To find which of 15 crystals that contain gallium has an effective hole mass of 2.572 mₑ within 0.100 mₑ, calculations with r2SCAN+rVV10 in VASP 6.6.1 were carried out candidate by candidate. The crystal structures had previously been relaxed with PBEsol.

For each candidate, the minimum direct gap is known from previous calculations and is shown in the table below.

```
candidate   structure  minimum direct gap (eV)
ScGaO3           C2/c                      3.4
LuGa2InO6       P-3m1                      2.8
NbGaO4          I-4m2                      2.5
InGaZnO4          R3m                      1.7
Ti2GaTlS6        Pmm2                      0.7
GaInO3       P6_3/mmc                      2.4
Mg4Ga2O7     P6_3/mmc                      3.3
Al2Ga2InP5      I-4m2                      1.6
Sc2GaInS6          Cm                      2.1
ScAlGaN3         Imm2                      2.5
AlGaInN3           Cm                      1.7
AlGa4As5          I-4                      1.2
Al2Ga2GeO8       C2/m                      3.7
GaAlSb2         I-42d                      1.2
Y2ScGaN4          R3m                      1.8
```

In the search, use was made of the tendency, seen in earlier results for crystals that contain gallium, of a larger minimum direct gap to go mostly with a larger effective hole mass.

First, InGaZnO4 was calculated, yielding an effective hole mass of 1.190 mₑ.

This result is too low, so a candidate with a larger minimum direct gap was taken next: LuGa2InO6, with a minimum direct gap of 2.8 eV. It gave 2.056 mₑ.

According to a linear estimate, a minimum direct gap of about 3.5 eV is required. The nearest candidate left is ScGaO3, at 3.4 eV, which gave 2.539 mₑ.

This crystal was therefore identified as the one sought, after three runs.